Which biaxial strain in the (0001) plane gives the wanted strain normal to the plane for Nb3Al2Mo3 (R32)

The strain normal to the plane of Nb3Al2Mo3 (R32) should come to 1.056 %, within 0.200 %. The question is which biaxial strain in the (0001) plane achieves this. Runs with PBEsol in VASP are used to find out. Settings are fixed in advance. They are -2, -1, +1 and +2 %, and runs are possible at these only.

The first run is at +2 %. It gives -1.869 %. The value so far is too low. It is known that a crystal that is stretched in a plane usually gets thinner across it. The next setting is therefore -1 %. It gives 0.956 %. The result meets the target of 1.056 % within the tolerance. The search stops after two runs.